This memo describes a search among 15 crystals of space group Pmm2 for a crystal whose effective electron mass is 0.119 mₑ, within 0.020 mₑ. Each candidate is calculated in turn with PBE in Quantum ESPRESSO 7.5. Earlier calculations give the minimum direct gap of each candidate, as listed below.

| candidate | minimum direct gap (eV) |
|---|---|
| KSn2BiO6 | 1.776 |
| KHf2BiO6 | 3.255 |
| KLiTa2O6 | 2.354 |
| ZrHf2GeO8 | 1.040 |
| Ba2SrTi3O9 | 2.412 |
| CaMgAsI | 1.351 |
| Mg3HgSe2S2 | 1.306 |
| ZrHf2SiO8 | 1.699 |
| Al3BAs2P2 | 0.704 |
| BaZr2PbO6 | 3.538 |
| CsInSO | 0.495 |
| YScIn2N4 | 1.403 |
| Pb2SeS | 0.474 |
| LaNbPb2O6 | 2.138 |
| TiGe2SnO6 | 2.004 |

Since earlier results for crystals of space group Pmm2 mostly pair a larger minimum direct gap with a larger effective electron mass, the minimum direct gap of each candidate serves as a guide to its effective electron mass.

We start with Ba2SrTi3O9, which gives 0.650 mₑ. Since the value is too high, the next choice is Al3BAs2P2, with a smaller minimum direct gap of 0.704 eV. The result is 0.358 mₑ. That is too high. A candidate with a smaller minimum direct gap is needed, so Pb2SeS (0.474 eV) comes next and gives 0.128 mₑ. That value is close enough to 0.119 mₑ, so this crystal is the one sought, found after three runs.